Which pressure gives the wanted change in volume per atom for MgZnSe2 (R3m)

To find the pressure that gives MgZnSe2 (R3m) a change in volume per atom of -2.6 % (within 0.3 %), I ran VASP with PBEsol at several settings. The calculations can only be done at 1.5, 3, 4.5 and 6 GPa, so those are the values to pick from.

The starting point was 3 GPa, which gave -4.8 %.

That was below the target, and one run can't show the direction. A second run at 1.5 GPa gave -2.5 %. This lies within the tolerance of the target. The search took two runs.